### Biaxial strain in the (0001) plane needed for a given volume per atom in Pb2TeSe (R-3m)

Search over biaxial strain in the (0001) plane for Pb2TeSe (R-3m). Target volume per atom: 32.582 Å³ ± 0.030 Å³. Method PBE, program GPAW. The available settings are -1, -0.5, 0, +0.5 and +1 %, and no others can be run.

At -0.5 % the result is 32.280 Å³. As stretching a crystal usually gives it more volume, a value that is too low calls for a step toward +0.5 %. That run gives 32.599 Å³. Done: 32.599 Å³ at +0.5 %. Two runs in all.